### Screening of crystals that contain scandium for a prescribed heat capacity at 300 K

Sought is the crystal among 8 crystals that contain scandium with a heat capacity at 300 K of 21 J/(K·mol of atoms), within 1 J/(K·mol of atoms). The heat capacity at 300 K is calculated one candidate at a time with PET-OMAD-S in UPET 0.3.1. The table below lists the mean nearest-neighbour distance of every candidate, as obtained in earlier calculations.

```
candidate   structure  mean nearest-neighbour distance (Å)
Sc2Al5Rh       I4/mmm                                2.828
ScPd        CsCl type                                2.828
Sc2NiPdSb2      P-4m2                                2.647
Sc4SN3          Pm-3m                                2.326
ScAlAu2       Heusler                                2.816
ScIn2N3         P-3m1                                2.283
ScN         rock salt                                2.233
ScHfB4           Pmmm                                2.034
```

Among crystals that contain scandium, a larger mean nearest-neighbour distance has mostly been found together with a higher heat capacity at 300 K in earlier calculations, and the search is guided accordingly.

First, ScHfB4 is calculated. Its heat capacity at 300 K is 17 J/(K·mol of atoms). Since the value is too low, Sc4SN3 is calculated next for its larger mean nearest-neighbour distance of 2.326 Å. The result is 21 J/(K·mol of atoms). The crystal sought is thus identified after two runs.